We search 10 films that contain nitrogen for an ionisation energy of 6.12 eV, within 0.10 eV. One candidate is calculated at a time, with HSE06@PBE in GPAW. The structures used here come from an earlier relaxation with r2SCAN.

The table lists the band gap of each candidate from earlier calculations.

| candidate | crystal structure | film | band gap (eV) |
|---|---|---|---|
| Si3N4(0001) | P6_3/m | 5.9 Å | 3.735 |
| Li4HN(001) | I4_1/a | 7.4 Å | 1.897 |
| Si2N2O(110) | Cmc2_1 | 18.9 Å | 5.294 |
| AlGa5N6(10-10) | P31m | 9.5 Å | 3.272 |
| AlGa2N3(100) | Imm2 | 7.9 Å | 3.051 |
| GaAlN2(11-20) | P3m1 | 4.7 Å | 2.792 |
| ZrBN2Cl(100) | I-4m2 | 5.9 Å | 3.375 |
| BN(110) | zinc blende | 11.5 Å | 3.959 |
| Ge2SnN4(010) | P2_1/m | 4.8 Å | 0.923 |
| NaTaN2(11-20) | R-3m | 6.2 Å | 2.673 |

For films that contain nitrogen, earlier results link the two properties. Those with a larger band gap mostly have a higher ionisation energy. The next candidate is chosen on this basis.

The search begins with NaTaN2(11-20), which gives 4.61 eV.

The result is below the target. Next is BN(110), whose band gap is larger, at 3.959 eV. It gives 7.57 eV.

By a straight line through the last two points, the target lies at a band gap near 3.329 eV. We pick ZrBN2Cl(100), with 3.375 eV. It gives 6.83 eV.

A straight line through the last two results points to a band gap of about 2.815 eV. So GaAlN2(11-20), with 2.792 eV, is next. This gives 6.27 eV.

The search ends without a match. Based on the results so far and the search rule, the wanted crystal should have a band gap between 2.673 eV and 2.792 eV. No untried candidate has a band gap in that range. The closest result was for GaAlN2(11-20), with 6.27 eV.